The goal is the strain along [001] under uniaxial stress that brings the uniaxial stress of ScGeSbTe2Se2 (I-4m2) to 0.97 GPa, with a tolerance of 0.20 GPa. The runs use SevenNet-0 in SevenNet 0.13.0. The search is limited to the settings -2.4, -1.2, +1.2 and +2.4 %.

The first run, at +2.4 %, gives 1.68 GPa. The current result is too high, and more stretching needs more tensile stress. The next run therefore uses +1.2 % and yields 0.90 GPa.

The result matches the target of 0.97 GPa within the tolerance, and the search stops after two runs. By interpolation, the runs give about +1.31 % as the setting for exactly 0.97 GPa.